This part of the work searches over pressure for ZrHfGa2P4F2 (Imm2) until its lattice parameter b matches 14.82 Å to within 0.01 Å, using r2SCAN calculations in the unnamed plane-wave code. The available settings are 0, 2, 4 and 6 GPa, and nothing in between can be run.

The first run, at 0 GPa, gives 14.89 Å. So far the result is too high. Since pressure usually shortens the lattice parameters, we moved to 4 GPa next, and that gave 14.79 Å. Drawing a straight line through the last two results puts the target near 2.8 GPa. We ran the closest available setting, 2 GPa, and got 14.84 Å. Settings 2 GPa and 4 GPa are neighbours, and the target of 14.82 Å lies between their results, but neither result is within the tolerance. The closest is 2 GPa, with 14.84 Å. A straight line between the two results reaches 14.82 Å at about 2.8 GPa.

The table below lists every run described above, in the order in which it was done.

```
pressure (GPa),b (Å)
0,14.89
4,14.79
2,14.84
```